**Finding a crystal with a wanted defect formation energy among germanium vacancies**

This search goes through 9 germanium vacancies to find one with a defect formation energy of 0.95 eV, within 0.08 eV. The defect formation energy is calculated with SevenNet-0 in SevenNet, one candidate at a time.

From earlier calculations we already know the outward shift of the neighbours of each candidate. The table lists them.

| candidate | crystal structure | defect | mean outward shift of neighbours (Å) |
|---|---|---|---|
| SiGe3 | P3m1 | Ge vacancy (site 5 of 9), cell of 35 atoms | -0.60 |
| SiGe7Sn2 | Cm | Ge vacancy (site 7 of 7), cell of 29 atoms | -0.32 |
| Si11Ge | P3m1 | Ge vacancy, cell of 47 atoms | -0.24 |
| Si2Ge13Sn | P3m1 | Ge vacancy (site 8 of 13), cell of 63 atoms | -0.40 |
| Ge7Sn | P-43m | Ge vacancy (next to 4 Ge), cell of 31 atoms | -0.34 |
| GeSn | R-3m | Ge vacancy, cell of 27 atoms | -0.43 |
| GeP | – | Ge vacancy (site 2 of 3), sheet, cell of 35 atoms | -0.15 |
| SiGe2Sn | R3m | Ge vacancy (next to 1 Si and 3 Sn), cell of 27 atoms | -0.41 |
| Nb3Ge | Pm-3n | Ge vacancy, cell of 31 atoms | 0.02 |

What do earlier results for germanium vacancies tell us? Mostly, a larger outward shift of the neighbours goes together with a higher defect formation energy, and we will let this guide the choice.

Starting with the Ge vacancy in SiGe7Sn2, the calculation yields 1.44 eV. That is too high, so next is a crystal with a smaller outward shift of the neighbours: the Ge vacancy in SiGe2Sn, at -0.41 Å. It gives 0.53 eV. From the last two results, a linear estimate points to an outward shift of the neighbours of roughly -0.37 Å. We try the Ge vacancy in Ge7Sn, whose outward shift of the neighbours of -0.34 Å is nearest, and obtain 0.99 eV. Here we have found the crystal we wanted, after three runs.